Here the pressure is varied until the mean nearest-neighbour distance of Al3AgSn (Cm) comes to 2.796 Å, allowing 0.004 Å either way. Each run is a PBEsol calculation in SIESTA. The set of settings is fixed at 0, 2.5, 5 and 10 GPa, and runs outside that set are not possible.

Starting at 0 GPa, the calculation gives 2.818 Å. The value so far is too high. Since pressure usually brings the atoms closer together, the next setting to try is 5 GPa, which gives 2.777 Å. Drawing a straight line through the last two points puts the target near 2.7 GPa. I used 2.5 GPa, the closest available setting, and got 2.796 Å. That falls within the tolerance around the target, which ends the search.

The full list of runs, in the order they were carried out, is below.

```
pressure (GPa)  mean nearest-neighbour distance (Å)
0                                             2.818
5                                             2.777
2.5                                           2.796
```